The runs below search 9 crystals of space group C2/m that contain tellurium for one with a density of 9.582 g/cm³, within 0.100 g/cm³. Candidates are taken in turn, and each is calculated with LDA in SIESTA.

The table below gives the mean atomic mass of each candidate, which was already known before the search began.

| candidate | mean atomic mass (u) |
|---|---|
| Sn4Te3Se | 117.08 |
| Pb4Te3Se | 161.32 |
| Sn4TeSeS2 | 93.19 |
| GaTe | 98.66 |
| HfTe2 | 144.56 |
| Ge4Te3Se | 94.04 |
| TeSe2 | 95.18 |
| HfTeSe | 128.35 |
| TaTe2 | 145.38 |

Among crystals of space group C2/m that contain tellurium, earlier results indicate that a higher mean atomic mass mostly goes with a higher density, so the search was steered by the mean atomic mass of each candidate. The first candidate is Sn4TeSeS2, which gives 5.978 g/cm³. Being below the target, this calls for a higher mean atomic mass. The next candidate is therefore TaTe2, whose mean atomic mass of 145.38 u leads to 9.611 g/cm³. With this the search ended, since this crystal meets the target of 9.582 g/cm³, after two runs in total.